Which of 9 films with (110) faces that contain carbon has an ionisation energy of 3.842 eV, within 0.050 eV? The ionisation energy is calculated with PBEsol in GPAW, one candidate at a time.

Each candidate's mean nearest-neighbour distance, known from earlier calculations, is given in the following table.

```
candidate	crystal structure	film	mean nearest-neighbour distance (Å)
TiC(110)	zinc blende	6.7 Å	1.968
Si3Ge2C3(110)	Fmm2	9.5 Å	1.948
HfC(110)	zinc blende	3.5 Å	2.060
Ge3C2(110)	Imm2	8.1 Å	2.028
Si3GeC2(110)	C222_1	9.1 Å	2.006
NaC(110)	I4_1/acd	7.1 Å	1.887
Si2C(110)	Imma	5.1 Å	1.818
Si2GeC(110)	I-42d	3.5 Å	1.935
SiCO4(110)	C222_1	4.4 Å	1.435
```

Earlier results for films with (110) faces that contain carbon show that those with a larger mean nearest-neighbour distance mostly have a lower ionisation energy, and this guides the choice.

1. Starting with Si2C(110), the ionisation energy comes out as 4.268 eV.
2. NaC(110) follows, as its mean nearest-neighbour distance of 1.887 Å is larger and the last result was too high. The result is 4.928 eV.
3. The result for NaC(110) moved away from the target, against the rule of thumb, so mean nearest-neighbour distance is not all that counts. The search goes on. Since the result is too high, Ge3C2(110) is chosen for its larger mean nearest-neighbour distance (2.028 Å). It gives 4.594 eV.
4. Too high. Next comes HfC(110), whose mean nearest-neighbour distance is larger at 2.060 Å, and it gives 3.836 eV.

This is within the tolerance of the target, so this crystal is the one sought.